This search looks for the biaxial strain in the (001) plane at which Zr3W3C5 (Cm) reaches an in-plane stress of -4.4 GPa, within 0.8 GPa. I ran the calculations with PET-MAD-S 1.6 in UPET. My runs are restricted to a fixed set of settings, namely -2, -1, +1 and +2 %.

At +1 %, the first result was 3.6 GPa. The last value was too high. Because more stretching needs more tensile stress, I chose -2 % for the next run, and it gave -8.0 GPa.

From a straight line through the last two runs I expected the target near -1.1 %. The run at -1 %, the nearest setting, gave -3.9 GPa. The result lies within the tolerance of the target, so no further runs are needed.